The task is to find the strain along [100] under uniaxial stress that gives FeNiP4 (P2/m) a transverse strain of −0.37 %, to within 0.05 %. The transverse strain is calculated with PBEsol in the unnamed code. The settings open to calculation are -1, -0.5, +0.5 and +1 %.

Starting at +1 %, we obtain −0.49 %. The value so far is too low. It is known that a crystal that is stretched in one direction usually shrinks across it. The next setting is therefore −0.5 %, on the side this points to. It gives 0.20 %. The runs at −0.5 % and +1 % lie on either side of the target. We therefore calculate at +0.5 %, obtaining −0.26 %. The search ends without a setting that meets the tolerance. The target of −0.37 % is bracketed by the results for +0.5 % and +1 %, which are neighbours. Of these, +0.5 % comes closest, with −0.26 %. Between the two results, a straight line meets the target near +0.74 %.